This entry records a search for the biaxial strain in the (11-20) plane at which Zn3TeSeS (P3m1) has an in-plane stress of 1.400 GPa, to within 0.200 GPa. All runs use SevenNet-l3i5 in SevenNet 0.13.0. It should be recorded that runs were possible at -3, -1.5, +1.5 and +3 % and at no other settings.

The first run, at +3 %, gave 2.550 GPa.

Since the value so far is too high and more stretching needs more tensile stress, the search continued with +1.5 %. This run gave 1.261 GPa.

This result falls within the accepted tolerance around the target of 1.400 GPa. No further setting was tested.